I look for a volume per atom of 26.50 Å³, within 0.40 Å³, among 11 crystals that contain sulfur. Each candidate is calculated separately with r2SCAN in VASP 6.6.1. The table gives the known mean atomic mass of every candidate.

| candidate | mean atomic mass (u) |
|---|---|
| Tl4SeS3 (Fmm2) | 124.1 |
| La6Ag2SiGeS14 (P3) | 66.6 |
| Hg5PbSe3S3 (Cm) | 128.6 |
| Cd6TeSe3S2 (Pm) | 91.9 |
| CdHg3Te3S (Pmm2) | 141.1 |
| Na2Bi2S3O (Imm2) | 72.0 |
| TiVW2S8 (Cmm2) | 60.2 |
| Zn2GaAgS4 (I-4) | 54.6 |
| Sn2CS (P6_3/mmc) | 70.4 |
| Cd12TeSe2S9 (P31m) | 80.1 |
| Cu3SbS4 (I-42m) | 55.1 |

For crystals that contain sulfur, I know from earlier results that the volume per atom is mostly larger when the mean atomic mass is higher. I pick candidates accordingly.

1. Na2Bi2S3O comes first. It gives 21.57 Å³.
2. Too low a result was obtained, and the next candidate, Cd6TeSe3S2, was picked for its higher mean atomic mass of 91.9 u. Its result is 28.67 Å³.
3. A linear estimate gives a mean atomic mass of about 85.8 u. Among the remaining candidates, Cd12TeSe2S9 is closest with 80.1 u. It gives 26.75 Å³.

This crystal meets the target. Done after three runs.